Which of the crystals of space group Imm2 has the wanted formation energy

Which of 10 crystals of space group Imm2 has a formation energy of -0.732 eV/atom, within 0.100 eV/atom? The formation energy is calculated with PBE in VASP 6.6.1, one candidate at a time.

We start from earlier calculations of the mean nearest-neighbour distance. The table gives it for every candidate.

| candidate | mean nearest-neighbour distance (Å) |
|---|---|
| Mg2Zn2SiGeO8 | 1.84 |
| In5Sb2As2P | 2.68 |
| CaZn2Si2 | 2.61 |
| Nb2WCN2 | 2.21 |
| Na2Bi2S3O | 2.62 |
| LaZnCu | 2.78 |
| AlCuAg | 2.62 |
| Ta5NbN6 | 2.10 |
| NbAlO4 | 1.84 |
| HfTi3O8 | 1.97 |

Among crystals of space group Imm2, those with a larger mean nearest-neighbour distance mostly have a higher formation energy. We use this trend to choose the next candidate. For the first candidate, HfTi3O8, the formation energy is -3.151 eV/atom. The value falls short. A larger mean nearest-neighbour distance should help, so LaZnCu (2.78 Å) is next. It gives -0.289 eV/atom. Since the result is too high, the next choice is Na2Bi2S3O, with a smaller mean nearest-neighbour distance of 2.62 Å. The calculation gives -0.792 eV/atom. The result matches the target within the tolerance. The search ends with this crystal after three runs.